Which of 10 films with (111) faces has an ionisation energy of 3.55 eV, within 0.10 eV? The ionisation energy is calculated with PBE in GPAW 26.7.0, one candidate at a time.

From earlier calculations, the band gap is available for every candidate. These values are tabulated below.

| candidate | crystal structure | film | band gap (eV) |
|---|---|---|---|
| C(111) | diamond | 10.3 Å, H-capped | 2.755 |
| PbF2(111) | fluorite | 10.4 Å | 4.171 |
| Rb2TiCl6(111) | Fm-3m | 17.7 Å | 2.215 |
| Sr3H4Br2(111) | – | 10 Å, Br at the surface | 2.088 |
| Mg2Sn(111) | antifluorite | 7.9 Å | 0.454 |
| Li4In2Te3(111) | – | 11 Å, In at the surface | 1.663 |
| BaCl2(111) | fluorite | 12.8 Å | 5.309 |
| CaF2(111) | fluorite | 9.6 Å | 6.584 |
| Si4F(111) | – | 13 Å, H-capped, F at the surface | 0.841 |
| Cu2O(111) | Pn-3m | 7.5 Å | 0.537 |

Previous results show that, for films with (111) faces, the band gaps and ionisation energies mostly rise together: a larger band gap goes with a higher ionisation energy. The choice was made accordingly.

For CaF2(111), taken first, the ionisation energy is found to be 8.03 eV. Above target, hence a candidate with a smaller band gap: Cu2O(111) (band gap 0.537 eV) gives 4.87 eV. This is too high, so a crystal with a smaller band gap is taken next: Mg2Sn(111), with 0.454 eV. It gives 3.53 eV. The crystal sought is therefore this one. No further candidates were examined.